**Search over thickness of a film with (100) faces for the minimum direct gap of SnO2 (rutile)**

Target: minimum direct gap of 1.059 eV for SnO2 (rutile), within 0.030 eV. Setting to vary: thickness of a film with (100) faces. Calculations with PW91 in SIESTA. Settings are limited to 4.8, 7.2, 9.6 and 12 Å. Other values cannot be run.

Started at 4.8 Å. Result: 1.583 eV. Too high at the first run, which sat at the edge of the settings. So we can only go one way. The next run uses 9.6 Å. Result: 1.075 eV. This is within the tolerance of the target. The search ends.